This entry seeks the biaxial strain in the (0001) plane at which BN (P6_3/mmc) has a minimum direct gap of 3.367 eV. A deviation of 0.008 eV is accepted. The runs use LDA in GPAW. The crystal structures had been relaxed beforehand with rev-vdW-DF2. Each run must use one of the settings -1, -0.5, 0, +0.5 and +1 %.

Starting at 0 % gives a value of 3.328 eV. The result is too low. A second point is needed to find the direction. At −0.5 % the value is 3.371 eV. The result matches the target of 3.367 eV within the tolerance. The search stops after two runs. By interpolation, the value of 3.367 eV lies at about −0.453 %.